### Finding the strain along [11-20] under uniaxial stress at which GaN (wurtzite) reaches a target density

We wanted to find the strain along [11-20] under uniaxial stress at which the density of GaN (wurtzite) came to 6.072 g/cm³, within 0.006 g/cm³, and answered this with HSE06 calculations in VASP. Runs could be carried out only at -1.2, 0, +1.2 and +2.4 %, so the search was restricted to these settings.

At 0 %, the first calculation gave 6.112 g/cm³. The result so far was too high. Since stretching a crystal usually lowers its density, the next run used +1.2 %, which gave 6.074 g/cm³. The value was within the tolerance of the target, which ended the search.